Finding the pressure that gives Ga2AsP (P3m1) the wanted maximum zone-centre phonon frequency without LO shift

We're searching for the pressure that gives Ga2AsP (P3m1) a maximum zone-centre phonon frequency without LO shift of 362.06 cm⁻¹, plus or minus 1.00 cm⁻¹, by running PBE in GPAW 26.7.0 at several settings. Runs exist for 0, 1.5, 3 and 4.5 GPa. Those are the only settings we can pick from.

The first run, at 0 GPa, gives 343.28 cm⁻¹.

So the opening run was at the edge of the range, and it gave too low a value. There is no room to go further out, which means every remaining candidate is on one side. We take 3 GPa next and get 361.56 cm⁻¹. This is close enough to the target of 362.06 cm⁻¹, and we can stop.